For TaAs (I4_1md), we looked for the biaxial strain in the (110) plane at which the in-plane stress was 6.1 GPa, give or take 1.0 GPa. We ran PBEsol in VASP 6.6.1 at one setting after another. We restricted ourselves to -3, -1.5, +1.5 and +3 %, because no calculations could be carried out at any other setting.

At -3 %, the first calculation gave -15.5 GPa. At this point the value was too low. We knew that more stretching needs more tensile stress, so we chose +1.5 % as the next setting, on the side that this pointed to. It gave 6.1 GPa. This was within the tolerance, so the search stopped here.